We want to find the number of layers at which the minimum direct gap of ZrSeS (P3m1) reaches 2.25 eV, within 0.01 eV. To answer this, we run calculations with HSE06@PBE in GPAW. We first relax all structures with PBE+D3(BJ) and then carry out the calculations on them. Our runs are limited to the settings 1, 2, 3 and 5 layers.

We start at 3 layers and obtain 2.19 eV. Because the result is too low and one run gives no direction, we add a run at 1 layer, which yields 2.32 eV. Because one result at 1 layer and one at 3 layers enclose the target, we place the next run at 2 layers, between them, which gives 2.24 eV. Since the value is within the tolerance, the search ends.